The task is to find the biaxial strain in the (110) plane at which MoSiGe (I4mm) has a density of 7.2 g/cm³, to within 0.1 g/cm³. The calculations use MACE-MPA-0 in MACE 0.3.16. Our choice is restricted to -2.4, -1.2, 0, +1.2 and +2.4 %, because these are the only settings at which a run can be done.

Our first calculation is at 0 %. It gives 7.5 g/cm³. The current value is too high, and since stretching a crystal usually lowers its density, we choose +1.2 % for the next run. It yields 7.4 g/cm³. The linear estimate from the two latest results is about +3.6 %. The closest setting to that is +2.4 %, which gives 7.2 g/cm³. That is within the tolerance, and the search ends here.